### Finding the share of Pd replaced by Au at which Pd (fcc) reaches a target lattice parameter a

We want to know at which share of Pd replaced by Au the lattice parameter a of Pd (fcc) comes to 4.0789 Å, allowing 0.0090 Å either way. EAM calculations in LAMMPS will tell us. The settings you can choose from are 0, 25, 50, 75 and 100 %, and nothing in between can be run.

We start at 50 % and get 3.9857 Å. We are below the target. To find out which direction helps, we run at 100 % as well, which gives 4.0801 Å.

This is within the tolerance, so the search ends here. For exactly 4.0789 Å, interpolating between the runs gives a setting of about 99.4 %.